For Sr2HfTiO6 (I4/m), the biaxial strain in the (110) plane is varied until the band gap comes to 2.59 eV within 0.01 eV, with each run calculated by PBEsol in VASP 6.6.1. We can run the calculations at 0, +1, +2 and +3 %, and at no other settings.

At +1 %, the first result is 2.66 eV. The result lies above the target. To find out which way to move, a second run is made at +3 %, giving 2.55 eV. The linear estimate through the last two points is about +2.3 %. At +2 %, the nearest setting available, the result is 2.60 eV. Being within the tolerance, this result concludes the search.